This search looked among 13 sheets that contain hafnium for one with an electron affinity of 4.935 eV, within 0.080 eV. Candidates were calculated one after another using PBE in the unnamed plane-wave code. Before the search, the mean nearest-neighbour distance of each candidate was already known from earlier calculations:

| candidate | mean nearest-neighbour distance (Å) |
|---|---|
| HfSnS4 | 2.565 |
| HfTiGe2Te8 | 2.740 |
| Zr3HfS8 | 2.563 |
| Hf3SnS8 | 2.567 |
| HfSn3SeS7 | 2.578 |
| HfSn3Se2S6 | 2.615 |
| HfSn2SeS5 | 2.581 |
| HfTiSi2Te8 | 2.687 |
| ZrHf2Se4S2 | 2.612 |
| Hf4PtTe2S8 | 2.549 |
| Hf4Se7S | 2.652 |
| Hf2SeS3 | 2.578 |
| HfTe2 | 2.901 |

Candidates were chosen using a trend seen in earlier results for sheets that contain hafnium, where a larger mean nearest-neighbour distance mostly came with a smaller electron affinity.

The search began with Hf2SeS3, whose electron affinity came out as 5.183 eV. Since the value was too high, ZrHf2Se4S2 was calculated next, as its mean nearest-neighbour distance of 2.612 Å was larger. The result was 5.082 eV. From the last two results, a straight line pointed to a mean nearest-neighbour distance of about 2.661 Å. The remaining crystal closest to this was Hf4Se7S, with 2.652 Å. Its result was 4.975 eV. This crystal satisfied the target within the tolerance, and no further candidates were checked.